Target: a lattice parameter a of 5.534 Å for SrBi2O6 (P-31m), within 0.005 Å. The pressure is varied in PET-OMAD-S runs with UPET 0.3.1. The only available settings are 0, 2.5, 5 and 7.5 GPa.

Starting at 5 GPa gives 5.524 Å.

Pressure usually shortens the lattice parameters. With the current value too low, the next setting is 2.5 GPa, which yields 5.547 Å. Between the neighbouring settings 2.5 GPa and 5 GPa the result crosses the target 5.534 Å, yet both miss the tolerance. 5 GPa is the closest, at 5.524 Å, and a straight line between the two results meets the target at roughly 3.9 GPa.